Tuning the density of states near the Fermi level of Nb (bcc) by thickness of a film with (001) faces

Target: a density of states near the Fermi level of 1.30 states/eV per atom for Nb (bcc), within 0.02 states/eV per atom. Setting: thickness of a film with (001) faces. Method: PBEsol in SIESTA. Calculations are available only at 4.9, 9.8, 14.7 and 19.6 Å.

The search begins at 9.8 Å, with a result of 1.02 states/eV per atom.

Too low so far. With one run, the way is unclear. We test 19.6 Å, which gives 1.30 states/eV per atom.

This value is close enough to 1.30 states/eV per atom. The search is complete after two runs.